# Finding the biaxial strain in the (0001) plane at which W3MoSeS7 (P3m1) reaches a target band gap

The question here is at which biaxial strain in the (0001) plane the band gap of W3MoSeS7 (P3m1) reaches 1.15 eV, within 0.01 eV, and we answer it with HSE06@PBE calculations in GPAW 26.7.0. The starting point is a set of structures relaxed with PBE+D3(BJ), a different method from the one behind these results. What we have to work with is a fixed set of settings, namely -1, 0, +1 and +2 %.

First we try 0 %. That gives 1.12 eV. That's below the target. Since one run can't tell us the direction, we add a run at +2 %, which gives 0.70 eV.

That step went the wrong way, so the next run is at -1 % on the other side, giving 1.15 eV. That is within the tolerance of the target, so the search stops here.

If you want the whole sequence at a glance, every run so far is in the table below, in the order it was made.

\begin{tabular}{lr}
\hline
strain (\%) & band gap (eV) \\
\hline
0 & 1.12 \\
2 & 0.70 \\
-1 & 1.15 \\
\hline
\end{tabular}